Using VASP 6.6.1 with PBE, a series of runs for Li3N (P6/mmm) was made to locate the biaxial strain in the (0001) plane that gives a maximum zone-centre phonon frequency without LO shift of 673.83 cm⁻¹ to within 0.90 cm⁻¹. Runs are restricted to -1, 0, +1 and +2 %.

At 0 %, the initial value is 671.28 cm⁻¹. Because the value is too low and one point alone gives no direction, the next run is placed at -1 %. It yields 666.95 cm⁻¹. Next, +1 % is chosen as the available setting nearest to +0.6 %, where a straight line through the last two results meets the target. It gives 675.76 cm⁻¹. No available setting meets the target. Between the neighbouring settings 0 % and +1 % the results bracket 673.83 cm⁻¹, but both lie outside the tolerance. Linear interpolation gives about +0.6 % for the target, and the closest result is that of +1 %, at 675.76 cm⁻¹.